We sought the strain along [110] under uniaxial stress at which the mean nearest-neighbour distance of SiC (zinc blende) reached 1.8884 Å to within 0.0003 Å, using PBEsol calculations in VASP 6.6.1. The search was limited to the settings for which runs were possible, namely -2.4, -1.2, 0, +1.2 and +2.4 %.

At 0 %, the first result was 1.8876 Å. The result so far was too low. It is known that stretching a crystal usually moves its atoms apart, so +1.2 % was chosen next and gave 1.8884 Å. It was within the tolerance, so the search stopped there.